**Searching crystals that contain magnesium for a target Young's modulus**

We have 9 crystals that contain magnesium and want the one whose Young's modulus is 119 GPa, within 4 GPa. Each candidate gets its own PET-OMat-S calculation in UPET, one after another.

Each candidate's mean nearest-neighbour distance is already known from earlier calculations, and the table below lists them:

<table>
<tr><th>candidate</th><th>mean nearest-neighbour distance (Å)</th></tr>
<tr><td>Mg5TeSe2S2 (R3m)</td><td>2.5423</td></tr>
<tr><td>Mg4As2Te (P-6m2)</td><td>2.6047</td></tr>
<tr><td>Mg2ZnN2 (I4/mmm)</td><td>1.9756</td></tr>
<tr><td>Mg4PbAs2P2 (P4/mmm)</td><td>2.6597</td></tr>
<tr><td>Mg6SiGe2 (Immm)</td><td>2.7610</td></tr>
<tr><td>MgAl3Si8 (R-3m)</td><td>2.5133</td></tr>
<tr><td>MgZnO2 (I-42d)</td><td>1.9944</td></tr>
<tr><td>Mg2CrB6 (P6/mmm)</td><td>1.9697</td></tr>
<tr><td>Mg2PtSn (P6_3/mmc)</td><td>2.7240</td></tr>
</table>

For crystals that contain magnesium, earlier results show that the mean nearest-neighbour distance and the Young's modulus mostly move in opposite directions, with a larger mean nearest-neighbour distance going along with a lower Young's modulus, and that guides the search.

The first candidate is MgAl3Si8, with a Young's modulus of 76 GPa.

We're below the target, so we pick MgZnO2, whose mean nearest-neighbour distance of 1.9944 Å is smaller. That gives 120 GPa.

That matches the target of 119 GPa, so this is the crystal the search was after.